A target band gap among crystals that contain barium

The question here is which of 12 crystals that contain barium has a band gap of 2.988 eV, within 0.200 eV. The band gap is calculated with PBEsol in Quantum ESPRESSO, one candidate at a time. The formation energy of each candidate is known from earlier calculations and is listed below.

| candidate | formation energy (eV/atom) |
|---|---|
| Ba2ScBiO6 (Fm-3m) | -2.491 |
| BaSrZr2O6 (I-42m) | -3.387 |
| Ba3Ti2SnO9 (Cmmm) | -2.914 |
| BaAgP (P6_3/mmc) | -0.773 |
| Ba2CaB2O6 (C2/m) | -2.941 |
| Ba2WMoO8 (I-4) | -2.642 |
| BaLaMg4 (F-43m) | -0.071 |
| Ba3Sn2B6O16 (P-1) | -2.469 |
| BaYMg4 (P-6m2) | -0.039 |
| BaTa2O6 (Pbam) | -3.094 |
| BaZr3O6 (P4/mmm) | -2.811 |
| Ba2Co2S2OF2 (I4/mmm) | -1.943 |

We rely on a trend seen in earlier results for crystals that contain barium. Those with a higher formation energy mostly have a smaller band gap.

The search begins with Ba2CaB2O6, and the result is 4.175 eV.

The result lies above the target, so the search moves to a higher formation energy. Ba2Co2S2OF2, at -1.943 eV/atom, gives 0.000 eV.

Drawing a straight line through the last two results, we expect the target near a formation energy of -2.657 eV/atom. Ba2WMoO8, with -2.642 eV/atom, is the nearest remaining candidate and gives 4.152 eV.

A straight line through the two latest results meets the target at a formation energy of about -2.446 eV/atom, so the next candidate is Ba3Sn2B6O16, at -2.469 eV/atom. It yields 2.925 eV.

That matches the target of 2.988 eV, so this crystal is the one sought.